Question: which of the 10 films that contain oxygen reaches an electron affinity of 4.8 eV, within 0.1 eV? It is answered by calculating one candidate at a time with PBE+D4 in VASP 6.6.1. All structures come from an earlier relaxation with PBE, a different method. The band gap of each candidate is known from earlier calculations:

<table>
<tr><th>candidate</th><th>crystal structure</th><th>film</th><th>band gap (eV)</th></tr>
<tr><td>Mg2ZnO3(010)</td><td>Immm</td><td>4.3 Å</td><td>2.242</td></tr>
<tr><td>MgSiO3(100)</td><td>C2/m</td><td>12.6 Å</td><td>4.449</td></tr>
<tr><td>BaSrO2(110)</td><td>P4/mmm</td><td>8.2 Å</td><td>1.841</td></tr>
<tr><td>Ag2O3(010)</td><td>Fdd2</td><td>12.9 Å</td><td>0.211</td></tr>
<tr><td>ZnO(10-10)</td><td>wurtzite</td><td>8.5 Å</td><td>1.026</td></tr>
<tr><td>Al2CuAgO4(11-20)</td><td>P-6m2</td><td>5.8 Å</td><td>1.114</td></tr>
<tr><td>CsClO4(001)</td><td>F-43m</td><td>16.2 Å</td><td>5.204</td></tr>
<tr><td>Si5Se2O8(001)</td><td>–</td><td>9 Å, Se at the surface</td><td>2.389</td></tr>
<tr><td>La2O3(0001)</td><td>P-3m1</td><td>6.2 Å</td><td>3.842</td></tr>
<tr><td>LaBO3(010)</td><td>P2_1/m</td><td>5.1 Å</td><td>3.587</td></tr>
</table>

Since earlier results for films that contain oxygen mostly pair a larger band gap with a smaller electron affinity, this trend directs the search. The first candidate is Al2CuAgO4(11-20), with an electron affinity of 3.7 eV. Since the value is too low, the search moves to a smaller band gap. The choice is Ag2O3(010) (0.211 eV), which gives 6.4 eV. The straight line through the last two points meets the target at a band gap near 0.746 eV. The candidate closest to this is ZnO(10-10) (1.026 eV): 4.8 eV. That matches the target of 4.8 eV, and the search stops after three runs.